The goal was to find, among 13 crystals of space group P-3m1 that contain oxygen, a crystal with a density of 8.7 g/cm³, give or take 0.3 g/cm³. Candidates were calculated one by one with r2SCAN in VASP.

The known mean atomic mass of the candidates is shown in the following table.

```
candidate   mean atomic mass (u)
SiCO4                      17.35
Bi2O3                      93.19
HfSiO4                     45.10
Ba3Hf2TiO9                 64.06
Gd2O3                      72.50
MgZn2O3                    33.84
BaHfAs2O8                  49.47
BaHfSb2O8                  57.28
AlGaCu2O4                  35.97
MgHg2O3                    78.91
InAu2BiO4                  97.72
GdInO3                     64.01
MgCd2O3                    49.52
```

Previous calculations on crystals of space group P-3m1 that contain oxygen had shown a tendency for the density to be higher when the mean atomic mass was higher. That tendency guided which candidate came next.

1. The calculation for SiCO4, the first candidate, gave 2.1 g/cm³.
2. Too low, and the search moved to a higher mean atomic mass, choosing MgHg2O3 (78.91 u), which gave 10.3 g/cm³.
3. A straight line through the last two results put the target at a mean atomic mass of about 66.90 u. Of the remaining candidates, Ba3Hf2TiO9 came nearest, with 64.06 u, and it gave 7.7 g/cm³.
4. Joining the last two results with a straight line suggested a mean atomic mass near 69.77 u. Gd2O3, at 72.50 u, was the nearest remaining choice and gave 8.5 g/cm³.

This was the crystal in question, since its value lay within the tolerance of the target.